The aim was to find which of 9 crystals of four elements had a formation energy of −2.88 eV/atom, within 0.09 eV/atom. The formation energy was calculated with r2SCAN in VASP 6.6.1, one candidate at a time. Values of the mean nearest-neighbour distance, taken from earlier calculations, were available for all candidates and are listed below.

| candidate | structure | mean nearest-neighbour distance (Å) |
|---|---|---|
| MgZnSi2O6 | C2/c | 1.70 |
| Pd2Pt3RuSi3 | Amm2 | 2.42 |
| Hf2SiGeO8 | I-4m2 | 1.75 |
| YScIn2N4 | R-3m | 2.33 |
| TiTa2W2C5 | C2/m | 2.15 |
| Mg4ZnSnO6 | P-3m1 | 2.14 |
| Cd3Hg2Te3Se2 | R3m | 2.74 |
| TaNb5C3N3 | P-62m | 2.19 |
| MgAl4PbO8 | F-43m | 1.97 |

The choice of candidates followed earlier results for crystals of four elements, in which a larger mean nearest-neighbour distance mostly came with a higher formation energy.

1. The first candidate was Mg4ZnSnO6, with a formation energy of −2.35 eV/atom.
2. The result exceeded the target, and MgAl4PbO8, whose mean nearest-neighbour distance was 1.97 Å, was chosen for its smaller mean nearest-neighbour distance. It gave −2.83 eV/atom.

The result matched the target of −2.88 eV/atom within the tolerance, so this crystal was the one sought.